### Effective electron mass of ZrHfO4 (Pc) as a function of biaxial strain in the (001) plane

We determine, with SCAN in VASP, the biaxial strain in the (001) plane at which ZrHfO4 (Pc) attains an effective electron mass of 1.83 mₑ to within 0.03 mₑ. Structures were relaxed beforehand with r2SCAN. The accessible settings are restricted to -0.8, 0, +0.8 and +1.6 %.

We begin at +0.8 % and obtain 2.17 mₑ. Since the result is too high and a single run fixes no direction, +1.6 % is tried next and gives 2.35 mₑ. From a straight line through the last two points, the target lies near -0.71 %. The run at -0.8 %, closest to it, yields 1.83 mₑ. This is within tolerance, and the search ends.